The question addressed was which of 10 crystals that contain gallium attains a minimum direct gap of 1.8 eV, within 0.1 eV. The minimum direct gap was calculated successively for single candidates, using r2SCAN+rVV10 with VASP. Prior to these calculations, the structures were relaxed with r2SCAN.

The mean atomic mass, already known for each candidate, is listed in the following table.

| candidate | structure | mean atomic mass (u) |
|---|---|---|
| Al2GaIn2P5 | R3m | 50.8 |
| AlGaSbP | P3m1 | 62.4 |
| Al2Ga3InAs6 | P3m1 | 69.0 |
| GaInS3 | C2/m | 56.1 |
| Ga4As3P | P-43m | 66.8 |
| AlGaIn2O6 | Cm | 42.2 |
| Ga2In6Te7S | Amm2 | 109.6 |
| Ga3AsN2 | Cmc2_1 | 52.0 |
| AlGaIn2S6 | P1 | 51.9 |
| GaIn5N6 | P3m1 | 60.7 |

Among crystals that contain gallium, a higher mean atomic mass has mostly been found together with a smaller minimum direct gap in earlier results. The choice of the next candidate is guided by this.

Ga2In6Te7S was calculated first, yielding a minimum direct gap of 0.2 eV.

The value falls short of the target. Accordingly, Al2Ga3InAs6, whose mean atomic mass is lower at 69.0 u, was calculated next and yielded 0.7 eV.

Since the last result was too low, a candidate with a lower mean atomic mass was taken. For AlGaIn2O6 (42.2 u), 2.5 eV was obtained.

A linear estimate from the last two results placed the target at a mean atomic mass of about 52.6 u. The nearest candidate left was Ga3AsN2 (52.0 u), which gave 1.7 eV.

This crystal is therefore the one that was sought, and the search is ended.